**Finding the biaxial strain in its plane at which Zr2P2BrCl (single layer) reaches a target mean nearest-neighbour distance**

In this protocol the biaxial strain in its plane is varied until the mean nearest-neighbour distance of Zr2P2BrCl (single layer), calculated with PBEsol in GPAW, matches 2.60 Å within 0.01 Å. Within the present set of calculations, the setting can take only the values -2, -1, 0, +1 and +2 %, and values in between are not accessible.

At 0 %, the starting point of the search, the result is 2.63 Å. As the current result is too high and stretching a crystal usually moves its atoms apart, the search continues on the side this indicates, with −2 %. That run gives 2.60 Å. The target of 2.60 Å is thus met within the tolerance, which concludes the search.